# Isotropic strain and the volume per atom of HfO2 (fluorite)

Calculations with LDA in the unnamed code are used to identify the isotropic strain that brings the volume per atom of HfO2 (fluorite) to 9.66 Å³, within 0.06 Å³. Calculations can be performed only at the following settings: -3, -2.5, -1, 0, +1, +1.5, +2.5 and +3 %.

A first calculation is carried out at 0 % and returns 10.42 Å³. It is known that a stretched lattice has more volume per atom. As the value at this stage is too high, the search proceeds to -3 %, which gives 9.51 Å³. Drawing a straight line through the two most recent runs gives an estimate of about -2.51 %. Of the available settings, -2.5 % lies nearest, and the run there gives 9.66 Å³. The result is therefore close enough to the target of 9.66 Å³, and the search ends after three runs.

The runs described above are listed in the following table in the order in which they were carried out.

```
strain (%)  volume per atom (Å³)
0                          10.42
-3                          9.51
-2.5                        9.66
```